Which of 11 films that contain titanium has an ionisation energy of 7.6 eV, within 0.2 eV? To find out, I calculated the ionisation energy with r2SCAN in VASP for one candidate after another. I took the crystal structures as relaxed with PBEsol and did not relax them again. From earlier calculations I already have the band gap of every candidate. They are listed here:

| candidate | crystal structure | film | band gap (eV) |
|---|---|---|---|
| Ti3Se2O4(001) | – | 7 Å, Se at the surface | 0.8 |
| HfTiO4(100) | C2/m | 12.1 Å | 3.4 |
| CaTiO3(001) | Pnma | 8.0 Å | 2.7 |
| Cs2TiPCl(11-20) | P-6m2 | 4.3 Å | 1.0 |
| ZrTiO4(100) | C2/m | 10.1 Å | 2.4 |
| Ti2SO3(001) | – | 9 Å, S at the surface | 2.3 |
| TiSiO4(100) | Pmn2_1 | 8.4 Å | 2.6 |
| TiAlN2(11-20) | P3m1 | 6.3 Å | 0.7 |
| KTi2AlO6(110) | Amm2 | 6.4 Å | 0.7 |
| TiGeO4(001) | P-42_1m | 17.6 Å | 2.0 |
| TiMoN2O2(001) | C2/m | 6.3 Å | 1.7 |

I chose candidates using a trend from earlier results for films that contain titanium. Within this group, a larger band gap is mostly accompanied by a higher ionisation energy. I calculated TiGeO4(001) first. The result was 6.0 eV. The result was below the target, so the next run was CaTiO3(001), with its larger band gap of 2.7 eV. It gave 6.4 eV. To bring the value up, I turned to a crystal with a larger band gap. That was HfTiO4(100), at 3.4 eV, which gave 7.7 eV. With this result within the tolerance, the search is over after three runs, and this is the crystal I was after.